At which share of Hg replaced by Be does HgS (zinc blende) reach a transverse speed of sound of 5.2 km/s, within 0.2 km/s? We determine this by PBEsol calculations with VASP 6.6.1. No settings other than 0, 25, 50, 75 and 100 % can be used for a run.

The first run, at 0 %, gives 1.4 km/s. We started at the edge of the range of settings, and the value obtained there falls short of the target. This leaves only one side open. The second step therefore takes 25 %, and the calculation returns 1.8 km/s. The direction was right, but the step was too short. The next run is at 50 %, further on. It gives 2.3 km/s. Since the last step moved toward the target but fell short, we continue in the same direction to 75 %, which yields 3.0 km/s. Right direction, not far enough. A run at 100 % gives 5.2 km/s. With this, the target of 5.2 km/s is met within the tolerance, and the search stops.

The table below lists every run described above, in the order in which it was made.

\begin{tabular}{lr}
\hline
share replaced (\%) & transverse speed of sound (km/s) \\
\hline
0 & 1.4 \\
25 & 1.8 \\
50 & 2.3 \\
75 & 3.0 \\
100 & 5.2 \\
\hline
\end{tabular}